Question: what biaxial strain in the (100) plane gives ZrHfNi8As4 (Cmmm) an in-plane stress of 5.3 GPa, within 0.6 GPa? Runs at several settings with r2SCAN in VASP 6.6.1 answer it. The calculations are limited to -2, -1, +1 and +2 %, and no other settings are possible.

A first calculation at −1 % gives −3.0 GPa. Current value: too low. Because more stretching needs more tensile stress, the search moves toward +2 %. Result: 5.6 GPa. The result falls within the tolerance. No further runs are needed. For exactly 5.3 GPa, interpolation between the runs suggests a setting of about +1.90 %.